The target is a density of 8.13 g/cm³ ± 0.01 g/cm³ for NiRuSiGe (Pmn2_1). The strain along [100] under uniaxial stress is varied and each setting is evaluated with r2SCAN in GPAW. Calculations are available only at the following settings: -3, -2, -1 and 0 %.

The search starts at 0 %, giving 8.05 g/cm³.

The current value is too low. Since stretching a crystal usually lowers its density, the next run uses −2 % and gives 8.13 g/cm³. This lies within the tolerance, and the search ends.